At which pressure does the volume per atom of GaSb (I-4m2) come to 23.196 Å³, within 0.040 Å³? I answered this with MACE-MPA-0 calculations in MACE 0.3.16. The settings are limited to 0, 0.5, 1 and 1.5 GPa, so any run has to use one of them.

At 0 GPa, the first run gave 23.986 Å³. The current value is too high. Pressure lowers the volume per atom, so I chose 1 GPa as the next setting. It gave 23.458 Å³.

A straight line through the last two runs reaches the target at about 1.50 GPa. The nearest setting available is 1.5 GPa, and it gave 23.217 Å³. Since this lies within the tolerance, no further runs were needed. The search took three runs in total.